I search for the strain along [010] under uniaxial stress that gives WMo3Te8 (Imm2) a band gap of 0.670 eV, within 0.010 eV. The runs use rev-vdW-DF2 in VASP. The available runs cover -2.4, -1.2, 0, +1.2 and +2.4 %, with nothing in between.

My first run is at 0 %. It gives 0.728 eV. That is too high, and one run does not tell me which way to go, so I make a second run at -2.4 %. It gives 0.599 eV.

A straight line through the last two runs reaches the target at about -1.1 %. The nearest setting available is -1.2 %, and it gives 0.664 eV. That result is close enough to 0.670 eV, and the search ends after three runs.